The target is a volume per atom of 11.336 Å³ for Zn2AlInO5 (P6_3/mmc), within 0.020 Å³. The setting to vary is biaxial strain in the (0001) plane. Each run uses LDA in VASP. The settings at which a calculation may be performed are restricted to -1, 0, +1 and +2 %.

At 0 %, the first run yields 11.073 Å³. So far the result was too low. It is known that stretching a crystal usually gives it more volume. That pointed to +1 % as the next setting. The run gave 11.201 Å³. A straight line through the last two runs reaches the target at about +2.1 %. The nearest available setting is +2 %. It gives 11.328 Å³. The target is met within the tolerance. That ends the search after three runs.